Here we search for the strain along [11-20] under uniaxial stress at which the density of TaSi3C4 (P3m1) equals 5.75 g/cm³ to within 0.01 g/cm³, using PBE in VASP 6.6.1. The settings we can compute are limited to -3, -1.5, 0, +1.5 and +3 %.

At 0 %, the first run gives 5.69 g/cm³.

The value so far is too low. Since stretching a crystal usually lowers its density, the next setting to try is -3 %, which gave 5.81 g/cm³.

From a straight line through the two latest points, the target should lie near -1.5 %. At -1.5 %, the nearest available setting, we get 5.75 g/cm³.

This is close enough to the target of 5.75 g/cm³, and the search ends after three runs.